Search over biaxial strain in the (0001) plane for a target in-plane stress in Sc2GeSb2Se7 (P-3m1)

Sought here is the biaxial strain in the (0001) plane that gives Sc2GeSb2Se7 (P-3m1) an in-plane stress of -0.72 GPa within 0.10 GPa. The values come from rev-vdW-DF2 in VASP. Sampling is restricted to -1.5, -0.75, +0.75 and +1.5 %, with nothing in between.

With +0.75 % as the starting point, the value is 0.72 GPa.

The value so far is too high. Since more stretching needs more tensile stress, the next run moves to -1.5 %, which gives -1.56 GPa.

Following a straight line through the last two runs leads to about -0.67 %. At -0.75 %, nearest to that, the result is -0.76 GPa.

This falls within the tolerance, so the search for -0.72 GPa ends with three runs.

For reference, every run from the steps above is collected here, in order.

```
strain (%)  in-plane stress (GPa)
0.75                         0.72
-1.5                        -1.56
-0.75                       -0.76
```